We ask at which biaxial strain in the (001) plane the Drude plasma energy of Ca (fcc) reaches 4.548 eV, within 0.007 eV, and answer this with calculations using r2SCAN in the unnamed code. Only the settings -4.5, -3, -1.5 and 0 % enter the calculations, so the answer must come from among them.

The first run, at 0 %, gives 4.629 eV.

With the first run at the edge of the range and its value too high, every remaining candidate lies on one side. The search turns to −3 % and obtains 4.550 eV. This meets the target of 4.548 eV within the tolerance, so no further runs are needed.